The question here is at which strain along [110] under uniaxial stress the density of ZnGa2O4 (spinel) reaches 5.89 g/cm³, within 0.01 g/cm³. I answered it with BEEF-vdW calculations in VASP 6.6.1. Keep in mind that we can run it at -1.5, 0, +1.5 and +3 %, and at no other setting.

The first run, at 0 %, gave 5.86 g/cm³.

The value so far is too low. Since stretching a crystal usually lowers its density, the next setting belongs on the side that corrects this, so I tried −1.5 %, which gives 5.89 g/cm³. This result is close enough to 5.89 g/cm³, so no further runs are needed. The search took two runs in total.